### GaAlP2 (P-4m2): finding the right biaxial strain in the (001) plane for a target volume per atom

So for GaAlP2 (P-4m2), we're looking for the biaxial strain in the (001) plane where the volume per atom comes out at 20.62 Å³, within 0.02 Å³. The runs are PBE, done in VASP 6.6.1. We can't pick any setting we like. We can run at -1, -0.5, 0, +0.5 and +1 %, and only there.

First run: +0.5 %. Result: 20.98 Å³. The last value was too high. We know stretching a crystal usually gives it more volume. That tells us the side to search. 0 % is next, and it gives 20.87 Å³.

Draw a straight line through the last two runs. It hits the target at about -1.14 %. The nearest setting we can use is -1 %. There we get 20.63 Å³. That is within the tolerance. We stop here.